### Which strain along [111] under uniaxial stress brings the volume per atom of W (bcc) to a set value?

For W (bcc), find the strain along [111] under uniaxial stress that gives a volume per atom of 15.517 Å³, to within 0.007 Å³. You compute each setting with SCAN+rVV10 in VASP 6.6.1. You can run the calculation only at -2.25, -1.5, -0.75 and 0 %.

The first run, at 0 %, gives 15.614 Å³. So far the result is too high. We know that stretching a crystal usually gives it more volume. This tells us which side to search, and the next run uses -0.75 %, which gives 15.566 Å³. Drawing a straight line through the last two results puts the target near -1.52 %. The run at -1.5 %, the nearest setting, gives 15.518 Å³. That meets the target within the tolerance. The search ends here, after three runs.

For reference, the table below repeats each run from this section in the order in which it was performed.

```
strain (%)  volume per atom (Å³)
0                         15.614
-0.75                     15.566
-1.5                      15.518
```